The defect formation energy across germanium vacancies in crystals that contain tin and how to locate a target value

Using MACE 0.3.16 with MACE-MPA-0, we calculate the defect formation energy of one candidate at a time until one of the 11 germanium vacancies in crystals that contain tin comes within 0.30 eV of 2.72 eV. The following table gives the outward shift of the neighbours for each candidate, as obtained in earlier calculations.

| candidate | crystal structure | defect | mean outward shift of neighbours (Å) |
|---|---|---|---|
| GeSnAsP | Cm | Ge vacancy, cell of 35 atoms | 0.139 |
| Si3GeSnC3 | P3m1 | Ge vacancy, cell of 31 atoms | -0.328 |
| Ge7Sn | P3m1 | Ge vacancy (site 3 of 7), cell of 31 atoms | -0.246 |
| Si2GeSnC2 | P3m1 | Ge vacancy, cell of 23 atoms | -0.414 |
| Si3Ge6Sn | R3m | Ge vacancy (site 4 of 6), cell of 29 atoms | -0.350 |
| Si3Ge4Sn | R3m | Ge vacancy (site 2 of 4), cell of 31 atoms | -0.200 |
| Si3Ge2SnN8 | Pm | Ge vacancy (site 2 of 2), cell of 27 atoms | 0.158 |
| SiGe3Sn2N8 | R3m | Ge vacancy, cell of 27 atoms | 0.209 |
| GeSnO4 | Cmmm | Ge vacancy, cell of 23 atoms | 0.146 |
| SiGeSn2 | P3m1 | Ge vacancy (next to 4 Si), cell of 31 atoms | -0.625 |
| Si4Ge5Sn | Imm2 | Ge vacancy (next to 4 Si), cell of 29 atoms | -0.624 |

Earlier results for germanium vacancies in crystals that contain tin show that those with a larger outward shift of the neighbours mostly have a higher defect formation energy. We use this to guide the choice. For the Ge vacancy in Si2GeSnC2, our first candidate, the calculation gives -0.03 eV. Too low. We therefore choose the Ge vacancy in Si3Ge4Sn, with a larger outward shift of the neighbours of -0.200 Å, and obtain 2.58 eV. So this crystal fits the target within the tolerance, and we stop here.